**Biaxial strain in the (001) plane needed for a chosen volume per atom in SiGe7 (Pmm2)**

This search finds the biaxial strain in the (001) plane for which the volume per atom of SiGe7 (Pmm2) equals 22.467 Å³ within 0.030 Å³. Calculations: Tersoff, LAMMPS. Calculations exist for -0.5, 0, +0.5 and +1 % and for no other settings.

We start at +1 %. The result is 22.619 Å³. The value so far is too high. Since stretching a crystal usually gives it more volume, the next setting is +0.5 %. It gives 22.448 Å³. This lies within the tolerance of the target. The search took two runs. For exactly 22.467 Å³, interpolation gives about +0.556 %.